Screening crystals that contain aluminium for a given mean nearest-neighbour distance

This section looks for a mean nearest-neighbour distance of 2.5308 Å, within 0.0300 Å, among 12 crystals that contain aluminium. We compute the mean nearest-neighbour distance of each candidate separately, with LAK in VASP. We already know the mean atomic mass of every candidate. The values are listed here.

```
candidate              mean atomic mass (u)
AlCoCu (half-Heusler)                  49.8
Al4AsP3 (P-43m)                        34.5
AlNi3 (Cu3Au type)                     50.8
ScAl3N4 (P-43m)                        22.7
Al2Mo3 (P4/mbm)                        68.4
AlSb (wurtzite)                        74.4
Al5As4P (I-4m2)                        46.6
AlIn6As7 (R3m)                         88.6
AlGaInN3 (P3m1)                        42.3
ScAlN2 (P3m1)                          25.0
AlGa3Sb4 (Cm)                          90.4
Al2GaAs3 (I-4m2)                       58.1
```

Earlier results for crystals that contain aluminium show that those with a higher mean atomic mass mostly have a larger mean nearest-neighbour distance. This guides the choice of candidate.

For Al4AsP3, the first candidate, the mean nearest-neighbour distance is 2.3981 Å. The value falls short of the target. A higher mean atomic mass is called for. Al5As4P has 46.6 u and gives 2.4554 Å. From the last two results, a linear estimate gives a mean atomic mass of about 62.5 u. Among the remaining crystals, Al2GaAs3 is nearest, at 58.1 u. The calculation gives 2.4835 Å. The last two results define a straight line. It meets the target at a mean atomic mass of about 77.5 u. AlSb, at 74.4 u, is nearest among those left. It yields 2.7111 Å. By a straight line through the last two results, the target needs a mean atomic mass of about 61.5 u. We pick Al2Mo3, whose mean atomic mass of 68.4 u is closest. It gives 2.5534 Å. This crystal meets the target of 2.5308 Å. No more candidates need testing.